## Rb2PdF6 (Fm-3m): density against biaxial strain in the (001) plane

The biaxial strain in the (001) plane giving Rb2PdF6 (Fm-3m) a density of 4.25 g/cm³ (within 0.01 g/cm³) is sought. Each run uses PBEsol in Quantum ESPRESSO 7.5. Runs are available only at -3, -2, -1 and 0 %.

First run at -1 % gives 4.19 g/cm³. Because stretching a crystal usually lowers its density, a value that is too low calls for a step toward -3 %. Run at -3 %: 4.30 g/cm³. A line through the last two results gives about -2.1 %. Nearest setting is -2 %, result 4.25 g/cm³. The result is close enough to 4.25 g/cm³. Search ends.